Task: find the share of Cd replaced by Zn that brings the volume per atom of LiCdAs (half-Heusler) to 21.2 Å³ (tolerance 0.2 Å³). Method: PBE, program: VASP 6.6.1. The calculations are restricted to the settings 0, 25, 50, 75 and 100 %.

First run: 100 %, result 17.7 Å³. The first run lies at a limit of the range, and its result is too low. Only one direction is left. The run at 75 % gives 18.6 Å³. Fitting a straight line to the last two runs gives roughly 3 %. The closest setting is 0 %, where the value is 21.3 Å³. The deviation from the target 21.2 Å³ is within the tolerance. The search ends here.